### Selection of a crystal with a target minimum direct gap from crystals that contain tantalum

This section describes a search among 8 crystals that contain tantalum for a minimum direct gap of 2.37 eV, with a tolerance of 0.09 eV. Calculations are performed with PBE in VASP, one candidate at a time.

The following table lists the formation energy of every candidate, as known from earlier calculations.

```
candidate    structure  formation energy (eV/atom)
TaNbO5            Cmcm                     -2.6759
NaTaO3            Amm2                     -2.6522
NaLiTaNbSe6         R3                     -0.7305
Na2TaNbO6         P4mm                     -2.5910
LuTaN2F2         P-4m2                     -2.2288
Na2TaNbSe6          R3                     -0.7219
KTaO3             Cmcm                     -2.4929
LaTaSn2O6          R-3                     -2.3099
```

Earlier results for crystals that contain tantalum show that those with a higher formation energy mostly have a smaller minimum direct gap. This is used to guide the choice of candidates.

A first calculation is made for NaTaO3, yielding 3.11 eV.

This result is above the target, so a crystal with a higher formation energy is taken next: LaTaSn2O6, whose formation energy is -2.3099 eV/atom. It gives 2.60 eV.

From the last two results, a linear estimate points to a formation energy of roughly -2.1555 eV/atom. Among those left, LuTaN2F2 is closest with -2.2288 eV/atom. It returns 2.39 eV.

The target is thereby met within the tolerance, and this crystal is taken as the one looked for.